The aim here is to find the share of P replaced by Sb that gives AlBPN (P3m1) a density of 2.9 g/cm³, within 0.1 g/cm³. I ran the calculations with MACE-MPA-0 in MACE 0.3.16. Runs can be done at 0, 33.3, 66.7 and 100 % and at no other setting.

I started at 66.7 %, which gave 4.3 g/cm³.

The result lies above the target, but one run says nothing about the direction, so I added a run at 100 %. That gave 4.9 g/cm³.

This took the value further from the target. I went the other way, to 33.3 %, and got 3.7 g/cm³.

The last step went the right way but not far enough, so I went on to 0 %. It gave 2.9 g/cm³.

Since this lies within the tolerance, no further runs were needed. The search took four runs in total.